Which of 9 crystals of space group Pm has a formation energy of -0.43 eV/atom, within 0.02 eV/atom? The formation energy is calculated for one candidate at a time with PBE+D3(BJ) in VASP. Earlier calculations provide the volume per atom for every candidate. These values are collected below.

```
candidate      volume per atom (Å³)
WMo3Te2Se4S2                  20.45
W4SeS7                        17.73
TiMoSe2S2                     18.64
Sb8SeS11                      23.65
AlGaCO                        12.01
NbAlAs2Br2                    23.66
Bi4Sb4TeSe6S5                 26.59
TiSnSe2S2                     22.31
Nb3MoTe3Se2S3                 21.26
```

Earlier results for crystals of space group Pm show that those with a larger volume per atom mostly have a higher formation energy. This tendency guides the choice among the candidates.

The search begins with W4SeS7. Its formation energy is -0.90 eV/atom.

Since the result is too low, the next candidate should have a larger volume per atom. We choose Bi4Sb4TeSe6S5, with 26.59 Å³, and obtain -0.33 eV/atom.

A straight line through the last two results puts the target at a volume per atom of about 25.04 Å³. Of the crystals left, NbAlAs2Br2 comes nearest, with 23.66 Å³, and gives -0.44 eV/atom.

With this result, the crystal sought has been found, after three runs in total.